**Finding a target minimum direct gap among crystals of space group P2_1/c**

Goal: among 14 crystals of space group P2_1/c, find one with a minimum direct gap of 2.543 eV within 0.100 eV. Each candidate is calculated in turn with PBEsol using SIESTA. Structures used here were relaxed beforehand with r2SCAN. The table below lists the mean atomic mass of each candidate, which is already known.

| candidate | mean atomic mass (u) |
|---|---|
| TaNO | 70.32 |
| SrSnS2 | 67.61 |
| Ba2Bi2O5 | 85.85 |
| BaZrAl2O6 | 37.85 |
| YScAl2O6 | 28.38 |
| NaSb | 72.38 |
| HfO2 | 70.16 |
| NbSbO4 | 46.44 |
| LaYAl2O6 | 37.78 |
| HfSnO4 | 60.20 |
| LuYAl2O6 | 41.38 |
| K2CO3 | 23.03 |
| ZrSnO4 | 45.66 |
| BaSnS2 | 80.04 |

For crystals of space group P2_1/c, a higher mean atomic mass has mostly gone with a smaller minimum direct gap in earlier results. The choice is guided by that. The first candidate is HfSnO4, and its minimum direct gap comes out as 2.432 eV. Below target, so the search moves to a lower mean atomic mass: NbSbO4 at 46.44 u gives 2.152 eV. Contrary to the rule of thumb, NbSbO4 takes the result away from the target, showing that mean atomic mass is not the whole story. Searching continues. With the value too low, BaZrAl2O6 is tried next for its lower mean atomic mass of 37.85 u. Result: 3.987 eV. Drawing a straight line through the last two points suggests a mean atomic mass of roughly 44.61 u, so ZrSnO4 (45.66 u) is next. It gives 2.475 eV. That matches the target of 2.543 eV, so this is the crystal the search was looking for. Total: four runs.